Screening crystals of space group R3m by band gap

Goal: a band gap of 0.455 eV, within 0.070 eV, among 9 crystals of space group R3m. The band gap comes from sX-LDA calculations in VASP, one candidate at a time. Structural relaxation was done beforehand with r2SCAN.

The mean atomic mass of each candidate is already known and is listed below.

```
candidate    mean atomic mass (u)
SrZrPI                       84.2
AlGa2In2As5                  77.1
AlGa2In2P5                   55.1
CaZrPI                       72.3
Hg5Se4S                     135.1
Na3TaSe3S                    64.9
AlGa2In2Sb5                 100.5
GaAlP2                       39.7
HgS                         116.3
```

For crystals of space group R3m, earlier results suggest that a higher mean atomic mass mostly goes with a smaller band gap, and the choice of candidates follows this. Starting with AlGa2In2Sb5, the band gap is 0.000 eV. Since the value is too low, a lower mean atomic mass is needed. SrZrPI has 84.2 u and gives 0.000 eV. Too low, so I pick AlGa2In2As5, whose mean atomic mass is lower at 77.1 u. Its result is 0.431 eV. With this, the crystal that meets the target of 0.455 eV is found, and the search ends.